Reaching a chosen maximum zone-centre phonon frequency without LO shift in ScTaC2 (R-3m) by adjusting biaxial strain in the (0001) plane

For ScTaC2 (R-3m), we search for the biaxial strain in the (0001) plane that yields a maximum zone-centre phonon frequency without LO shift of 709 cm⁻¹, allowing a deviation of 1 cm⁻¹. Each trial is a calculation with PET-OMAD-S in UPET 0.3.1. A run is possible at each of -0.8, 0, +0.8 and +1.6 %, and these are the only settings we can use.

At -0.8 %, the initial run gives a value of 719 cm⁻¹. The first run already used a setting at one end of the available range, and its value came out too high. Only settings on one side of it are therefore left to try, so the search moves on to +0.8 %, which gives 709 cm⁻¹. This lies within the tolerance of the target, so the search ends here.